PBEsol calculations in the unnamed code are used to find the strain along [110] under uniaxial stress at which AlNi (CsCl type) has a volume per atom of 11.64 Å³, to within 0.01 Å³. The available settings are -2.4, -1.6, -0.8 and 0 %, and no runs can be made at other values.

At -0.8 % the calculation gives 11.67 Å³. The value so far is too high. Since stretching a crystal usually gives it more volume, the next setting is -2.4 %, which gives 11.60 Å³. From a linear estimate, the target lies at about -1.49 %. Running the nearest setting, -1.6 %: 11.64 Å³. This is within the tolerance, so the search ends.